I want to find, among 9 crystals of space group R-3m that contain carbon, one with a density of 3.29 g/cm³, within 0.50 g/cm³. I compute the candidates one after another with PBE in the unnamed plane-wave code.

Known beforehand is the mean atomic mass of each candidate, as listed here:

```json
[
  {"candidate": "CaC6", "mean atomic mass (u)": 16.02},
  {"candidate": "Na2C3", "mean atomic mass (u)": 16.40},
  {"candidate": "Hf5C3", "mean atomic mass (u)": 116.06},
  {"candidate": "Hf4C", "mean atomic mass (u)": 145.19},
  {"candidate": "BeC3", "mean atomic mass (u)": 11.26},
  {"candidate": "SiC", "mean atomic mass (u)": 20.05},
  {"candidate": "TaWC2", "mean atomic mass (u)": 97.20},
  {"candidate": "BeC2", "mean atomic mass (u)": 11.01},
  {"candidate": "Hf2C", "mean atomic mass (u)": 123.00}
]
```

In earlier results for crystals of space group R-3m that contain carbon, the ones with a higher mean atomic mass have mostly shown a higher density. This guides which candidate I try next.

I begin with TaWC2 and obtain a density of 14.90 g/cm³. The value is above the target. I move to BeC2, whose mean atomic mass is lower (11.01 u), and obtain 2.86 g/cm³. With this crystal the target is met, and I end the search after two runs.